Goal: a work function of 5.064 eV for CoPt (P4/mmm), within 0.004 eV, by choice of thickness of a film with (110) faces. The runs are done with PBE in VASP 6.6.1. The choice of settings is limited to 3.8, 5.7, 7.6 and 9.5 Å.

The first run, at 9.5 Å, gives 5.047 eV.

The first result, taken at an end of the range, was too low. This leaves only one direction open. Running with 7.6 Å gives 5.053 eV.

The step helped but was too small. At 3.8 Å the result is 5.130 eV.

Between 3.8 Å and 7.6 Å the target must be reached, so 5.7 Å comes next. It gives 5.065 eV.

The deviation from the target of 5.064 eV is within the tolerance, so no further runs are needed.

All runs from this section are collected in the following table in the order they were carried out.

| thickness (Å) | work function (eV) |
|---|---|
| 9.5 | 5.047 |
| 7.6 | 5.053 |
| 3.8 | 5.130 |
| 5.7 | 5.065 |